### Screening crystals of space group C2 for a required longitudinal speed of sound

Among 10 crystals of space group C2, we want the one whose longitudinal speed of sound lies within 0.100 km/s of 5.811 km/s. We calculate the longitudinal speed of sound for one candidate at a time with SevenNet-0, using SevenNet 0.13.0.

The mean atomic mass is already known for every candidate and is listed below.

```
candidate     mean atomic mass (u)
LaLuTa2O8                       67
Si3SnO8                         28
LuScSi2O7                       35
Ge2Se3S                         69
LiAlSiGeO6                      23
LaYSi2O7                        36
Zr2Hf2TiAlN6                    58
Li2Ga2TeO3                      41
TaNbAg2O6                       59
La3YTe4O4                       90
```

For crystals of space group C2, previous results indicate that the longitudinal speed of sound mostly falls as the mean atomic mass rises: a higher mean atomic mass tends to mean a lower longitudinal speed of sound. The choice of candidate follows this trend.

1. Starting with LuScSi2O7, we obtain 7.017 km/s.
2. That is above the target, so the next candidate should have a higher mean atomic mass: Zr2Hf2TiAlN6, whose mean atomic mass is 58 u. It gives 7.013 km/s.
3. Since the value is too high, the next choice is Ge2Se3S, whose mean atomic mass of 69 u is higher. It yields 2.554 km/s.
4. According to a straight line through the two most recent results, the target corresponds to a mean atomic mass of about 61 u. The candidate closest to this value is TaNbAg2O6, with 59 u, and it produces 3.664 km/s.

Where this leaves us: the wanted crystal should have a mean atomic mass no lower than 58 u and no higher than 59 u. No candidate left untried meets that condition, so the search is closed after four runs. The best result was 7.013 km/s, obtained for Zr2Hf2TiAlN6.